Effect of biaxial strain in the (001) plane on the density of Ti2WGe6 (C222)

The aim is the biaxial strain in the (001) plane giving Ti2WGe6 (C222) a density of 8.472 g/cm³, within 0.040 g/cm³, found by r2SCAN calculations in VASP 6.6.1. Values exist only at -3, -1.5, 0, +1.5 and +3 %, with no intermediate settings.

Run one, at 0 %, gives 8.545 g/cm³. The value so far is too high. Since stretching a crystal usually lowers its density, the next run uses +3 %, which gives 8.141 g/cm³.

Since the target falls between the runs at 0 % and +3 %, the next run, at +1.5 %, gives 8.337 g/cm³. Neither 0 % nor +1.5 %, adjacent among the available settings, gives a result within the tolerance of the target value, although the target of 8.472 g/cm³ lies between them. The best available is 0 %, at 8.545 g/cm³. The straight line joining the two results meets the target at about +0.5 %.